Of 14 crystals that contain gallium, the aim was to identify one with an elastic constant C11 of 96 GPa, to within 10 GPa. The elastic constant C11 was obtained with MACE-MPA-0 in MACE, candidate by candidate.

Before the search, the volume per atom of every candidate was available from earlier work, and these values were tabulated as follows.

| candidate | structure | volume per atom (Å³) |
|---|---|---|
| AlGa3SbN3 | P3m1 | 15.4 |
| GaNi2Ru | Heusler | 12.6 |
| Ga2AgAsSe2 | I-4m2 | 25.3 |
| MgAlGaSe4 | R3m | 24.6 |
| Mn2AlGaIn2 | P4mm | 18.0 |
| AlGaAu | P4mm | 18.7 |
| GaN | rock salt | 9.7 |
| ScAl2GaO6 | P-3m1 | 10.3 |
| V2Ga2CoRe3 | R3m | 13.7 |
| GaCuPtAs | P3m1 | 17.0 |
| GdGaO3 | cubic perovskite | 11.5 |
| Sc3Zn2GaO8 | R-3m | 11.9 |
| Al3Ga2InP6 | P31m | 21.8 |
| Ga2B2Sb3P | R3m | 21.5 |

For crystals that contain gallium, a larger volume per atom had mostly coincided with a lower elastic constant C11 in earlier results, so candidates were selected with this in mind. First, GaNi2Ru was calculated, with a result of 161 GPa. As the result lay above the target, AlGa3SbN3 was taken next for its larger volume per atom of 15.4 Å³, and it gave 181 GPa. Against the rule of thumb, the result for AlGa3SbN3 lay further from the target than before. The volume per atom therefore did not account for everything, and the search proceeded. Since the result was too high, the next candidate was chosen with a larger volume per atom. This was AlGaAu (18.7 Å³), which gave 67 GPa. A straight line through the last two results placed the target at a volume per atom of about 17.9 Å³. Of the remaining candidates, Mn2AlGaIn2 came nearest, with 18.0 Å³, and gave 103 GPa. This was the crystal that had been sought, and the search ended there.